**Dependence of the density of MoO3 (Pnma) on strain along [100] under uniaxial stress**

At what strain along [100] under uniaxial stress does the density of MoO3 (Pnma) reach 4.68 g/cm³ within 0.01 g/cm³? Runs with rev-vdW-DF2 in VASP settle this. Calculations are available only at -1, 0, +1 and +2 %, so the answer must be chosen from these settings.

At +2 %, the starting point, the result is 4.60 g/cm³.

The value so far is too low. Since stretching a crystal usually lowers its density, the next run uses 0 %, which gives 4.68 g/cm³. This meets the target of 4.68 g/cm³ within the tolerance, and no further runs are needed.